**The minimum direct gap as a selection criterion for crystals that contain caesium**

This experiment searches 11 crystals that contain caesium for a minimum direct gap of 4.718 eV, allowing 0.200 eV either way. Each candidate is calculated separately with PBE+D3, using GPAW 26.7.0. Lattice and atomic positions were taken from an earlier relaxation carried out with PBE.

The following table lists the candidates with their mean atomic mass, which is known beforehand.

```
candidate   structure  mean atomic mass (u)
Cs2LiLaCl6      Fm-3m                  62.4
CsAsH2O4         P2_1                  34.2
Cs2LiLaI6       Fm-3m                 117.3
CsPH2O4          P2_1                  28.7
CsKTe3         Cmc2_1                 111.0
CsLuTeSe         Pmm2                 128.6
CsLuS2O8         C2/m                  41.7
Cs2SnI6         Fm-3m                 127.3
Cs2Zn3TeN2     P6/mmm                  77.2
Cs4CdHgTe2       R-3m                 137.5
Cs2LiLaBr6      Fm-3m                  89.1
```

In earlier results for crystals that contain caesium, those with a higher mean atomic mass mostly had a smaller minimum direct gap. This trend is used to decide which candidate to try next.

1. The first run is for CsLuTeSe and gives 1.546 eV.
2. Because the last result falls short of the target, Cs2LiLaCl6 is taken next for its lower mean atomic mass of 62.4 u. Its result is 4.587 eV.

This value satisfies the tolerance, and the search among the crystals stops with this one.